Our question concerns Al5CoNi2Ru (Pmm2): what pressure brings its lattice parameter a to 4.00 Å, give or take 0.01 Å? To find out, we run PBEsol calculations in VASP. You are limited to the settings 0, 4, 8 and 16 GPa, and no runs can be made at values in between.

At 0 GPa, where we start, the calculation gives 4.05 Å. Since the value is too high and pressure usually shortens the lattice parameters, there is no need to test settings on the other side. The next run, at 4 GPa, produces 4.00 Å. This lies within the tolerance of the target, so the search ends here.